**Finding a crystal with a set band gap among crystals that contain tin**

Which of 12 crystals that contain tin has a band gap of 0.59 eV, within 0.10 eV? The search answers this by calculating one candidate at a time with GLLB-SC in GPAW. The crystal structures had been relaxed with rev-vdW-DF2 before these calculations.

For every candidate, the mean atomic mass is already known. It is given in the table below.

| candidate | structure | mean atomic mass (u) |
|---|---|---|
| GeSnO2 | Cmc2_1 | 56 |
| MgSnF4 | Pmn2_1 | 37 |
| GeSnPI | Pmn2_1 | 87 |
| ZrSn2SeS5 | P3m1 | 63 |
| Ge7SnSe6S2 | Pm | 73 |
| SnSe | Cmcm | 99 |
| Sn5O6 | P2_1/c | 63 |
| CdSnO2 | Aem2 | 66 |
| SnPbO2 | P4mm | 89 |
| ZnGeSn2O4 | Cm | 55 |
| GeSnSeS | P2_1/m | 76 |
| CdSnF4 | R-3m | 51 |

The choice of candidates is guided by earlier results. For crystals that contain tin, those with a higher mean atomic mass mostly have a smaller band gap.

GeSnSeS is calculated first. It gives 1.25 eV.

The value is above the target. The next candidate should have a higher mean atomic mass. GeSnPI has 87 u, and it gives 1.50 eV.

The result for GeSnPI departs from the expected trend. The mean atomic mass does not account for everything. Further candidates follow. The next candidate is SnSe, selected for its higher mean atomic mass of 99 u, since the previous value was too high. Its result is 0.64 eV.

This is within the tolerance. This crystal is the one sought.